Using GFN1-xTB in tblite, we look for the shear strain between [0001] and [11-20] that brings the mean nearest-neighbour distance of Ti (hcp) to 2.931 Å, allowing a tolerance of 0.004 Å. It should be kept in mind that the calculations were restricted to 0, +2.25, +4.5 and +6.75 %.

At +4.5 %, the initial run returns 2.906 Å.
The value is too low, but with only one point the direction is unclear. A run at +6.75 % gives 2.882 Å.
The last two runs, joined by a straight line, point to roughly +2.2 %. At +2.25 %, the closest setting available, the value is 2.931 Å.
The value falls within the tolerance, and the search stops here, having used three runs.